Search among single layers for a wanted maximum atomic spin moment

Calculations with LDA in CP2K were run one candidate at a time to find which of 8 single layers had a maximum atomic spin moment of 4.3 μB, within 0.1 μB. For each candidate, the density of states near the Fermi level was available from previous calculations. These values are listed here.

```
candidate,DOS within 0.2 eV of the Fermi level (states/eV per atom)
Cd2FeO6,1.11
ZrMnPTe2,0.45
V3Se4S2,0.60
CrSe2,0.83
MnSiS3,0.42
CoO2,0.69
MnFePBr,0.66
MnPSe3,0.41
```

Among single layers, earlier results indicated that the maximum atomic spin moment was mostly smaller where the density of states near the Fermi level was higher. The search was guided by this. The calculation for the first candidate, ZrMnPTe2, gave 2.1 μB. Since the value was too low, the next candidate had a lower density of states near the Fermi level. This was MnPSe3, with a density of states near the Fermi level of 0.41 states/eV per atom, and it gave 4.3 μB. This was the crystal we had been looking for, and the search ended there.